**Which of the crystals of space group P3m1 meets a maximum zone-centre phonon frequency without LO shift target**

One candidate at a time, the maximum zone-centre phonon frequency without LO shift is calculated with PBE in GPAW 26.7.0 until one of 10 crystals of space group P3m1 gives 317.6 cm⁻¹ within 6.0 cm⁻¹. Earlier calculations give the following bulk modulus for the candidates.

<table>
<tr><th>candidate</th><th>bulk modulus (GPa)</th></tr>
<tr><td>AlGa2As3</td><td>64.42</td></tr>
<tr><td>ZnHgS2</td><td>57.72</td></tr>
<tr><td>Al2InSb2As</td><td>48.48</td></tr>
<tr><td>ScAlAs2</td><td>58.45</td></tr>
<tr><td>Hg2SeS</td><td>45.83</td></tr>
<tr><td>Zn2CdTeSe2</td><td>47.58</td></tr>
<tr><td>MgZn2CdS4</td><td>60.74</td></tr>
<tr><td>Cd2HgTe2Se</td><td>37.80</td></tr>
<tr><td>Al2SbAs</td><td>56.43</td></tr>
<tr><td>Al2BiAs</td><td>49.57</td></tr>
</table>

The choice of candidate relies on earlier results for crystals of space group P3m1, in which a higher bulk modulus mostly came with a higher maximum zone-centre phonon frequency without LO shift.

1. Starting with MgZn2CdS4, the maximum zone-centre phonon frequency without LO shift comes out as 367.0 cm⁻¹.
2. The result is too high. The next candidate is Al2SbAs, with a lower bulk modulus of 56.43 GPa. It gives 345.1 cm⁻¹.
3. Straight-line estimate: bulk modulus 51.02 GPa. Next: Al2BiAs, at 49.57 GPa. Result 338.9 cm⁻¹.
4. Since the value is above the target, Zn2CdTeSe2 follows, with its lower bulk modulus of 47.58 GPa. It gives 213.8 cm⁻¹.
5. From a linear estimate the target lies at a bulk modulus of about 49.23 GPa. Al2InSb2As, with 48.48 GPa, comes nearest of those left and gives 316.0 cm⁻¹.

That matches the target within tolerance. The search ends with this crystal.